The target is a longitudinal speed of sound of 5.36 km/s within 0.10 km/s. Candidates are 11 crystals that contain tin, calculated successively with PBEsol in VASP 6.6.1.

Previously calculated mean nearest-neighbour distances of the candidates are given below.

```
candidate     structure  mean nearest-neighbour distance (Å)
In2CdSnP4         I-42m                               2.5297
HfNi2Sn         Heusler                               2.6817
La3Sn        Cu3Au type                               3.4995
Sc2SnPbO6            R3                               2.0978
SiSn             P6_3mc                               2.5918
Cs2SnBr4Cl2      I4/mmm                               2.8221
ZrTiNi2Sn2        P-4m2                               2.5795
AuSn               R-3m                               2.8331
GeSnSeS             R3m                               2.7288
BeAg2SnS4         I-42m                               2.2553
SnS                Pnma                               2.6284
```

Among crystals that contain tin, a larger mean nearest-neighbour distance has mostly gone with a lower longitudinal speed of sound in earlier results, and this guides the search.

1. HfNi2Sn is tried first, with a longitudinal speed of sound of 4.61 km/s.
2. Too low. A smaller mean nearest-neighbour distance is needed, so ZrTiNi2Sn2 (mean nearest-neighbour distance 2.5795 Å) is calculated, giving 5.55 km/s.
3. A straight line through the last two results puts the target at a mean nearest-neighbour distance of about 2.6002 Å. Of the remaining candidates, SiSn (2.5918 Å) comes nearest and gives 5.00 km/s.

The search ends without a match. The results so far and the guiding rule place the wanted mean nearest-neighbour distance between 2.5795 Å and 2.5918 Å, but no untried candidate falls in this interval. The closest result is that of ZrTiNi2Sn2, at 5.55 km/s.